The task was to find which of 17 crystals of three elements had an effective hole mass of 1.024 mₑ, within 0.060 mₑ. The effective hole mass was calculated with PBEsol in VASP for one candidate at a time.

We started from the minimum direct gap of the candidates, which earlier calculations had already provided, as given below.

```
candidate         structure  minimum direct gap (eV)
Li5Cl2F3               R-3m                     4.59
CaMg2P2               P-3m1                     2.35
Cd8Se7S                  Pm                     0.56
Al7BN8                 P3m1                     4.04
Al2In3P5              I-4m2                     1.21
In3BN4                 R-3m                     0.54
Ga2PbTe4               Cccm                     0.70
Au4PF                 P-43m                     0.40
Ga4InP5                 R3m                     1.10
MgZnO2               P4/mmm                     2.82
Y2HfO5                 Cmcm                     4.37
Rb4Br3Cl              Im-3m                     4.19
ScNiP          half-Heusler                     1.37
CsCuS2                 Cmcm                     1.05
YAl7N8                 Cmmm                     3.12
KSnF3      cubic perovskite                     1.49
Sr3SeO2               P-3m1                     1.83
```

Among crystals of three elements, earlier results indicated that the effective hole mass was mostly larger where the minimum direct gap was larger. The search was guided by this. The first candidate was MgZnO2, whose effective hole mass came out at 0.741 mₑ. The value fell short of the target, so the search turned to a crystal with a larger minimum direct gap, YAl7N8 at 3.12 eV. The result was 0.557 mₑ. Against expectation from the rule of thumb, the value for YAl7N8 moved away from the target, so other factors besides minimum direct gap played a part. The search was continued. Since the value was too low, the next candidate had a larger minimum direct gap. This was Y2HfO5, with a minimum direct gap of 4.37 eV, and it gave 1.635 mₑ. From the last two results, a linear estimate pointed to a minimum direct gap of about 3.66 eV. Among the remaining candidates, Al7BN8 was closest, with 4.04 eV, and its result was 0.940 mₑ. The last two results, joined by a straight line, suggested a minimum direct gap of about 4.08 eV. The next run was therefore for Rb4Br3Cl, at 4.19 eV, and gave 1.065 mₑ. This was the crystal we had been looking for, and the search ended there.